Among 11 crystals that contain selenium, a crystal is sought whose effective hole mass is 0.93 mₑ, within 0.03 mₑ. Each candidate is calculated in turn with PBE+D3(BJ), using GPAW 26.7.0.

The table below lists the minimum direct gap for each candidate, taken from earlier calculations.

| candidate | minimum direct gap (eV) |
|---|---|
| ZrSn3Se6S2 (P3m1) | 0.860 |
| Ga4Se3S (P-6m2) | 0.758 |
| AlAuSe2 (Pmn2_1) | 0.396 |
| Mo4Se7S (Pm) | 1.042 |
| Bi2SeS2 (Pm) | 0.460 |
| In6Te3Se2S (Cm) | 0.764 |
| ZrHf3SeS7 (Cm) | 0.677 |
| Al2TeSe (Cm) | 1.086 |
| Na2Cd3Se4 (P-43m) | 1.022 |
| SiSn3Se6S2 (P-3m1) | 0.735 |
| Sn3Se2S4 (P3m1) | 1.167 |

Within crystals that contain selenium, earlier data show that crystals with a larger minimum direct gap mostly also have a larger effective hole mass. This is used to direct the search.

The search begins with ZrSn3Se6S2. Its effective hole mass is calculated as 0.56 mₑ.

The result falls short of the target, so the search turns to a larger minimum direct gap. With Mo4Se7S, whose minimum direct gap is 1.042 eV, the value is 0.91 mₑ.

The crystal therefore meets the requirement, and the search stops after two runs.